The target is a mean nearest-neighbour distance of 2.231 Å for Hf3TiN4 (Cmmm), with a tolerance of 0.002 Å. The setting varied is biaxial strain in the (100) plane, and each point is calculated with r2SCAN in VASP. No settings other than -2, -1, 0, +1 and +2 % can be run.

At 0 %, the first calculation yields 2.225 Å.

The value so far is too low. Since stretching a crystal usually moves its atoms apart, the next run uses +1 %, which gives 2.231 Å. This is within the tolerance, so the search ends after two runs.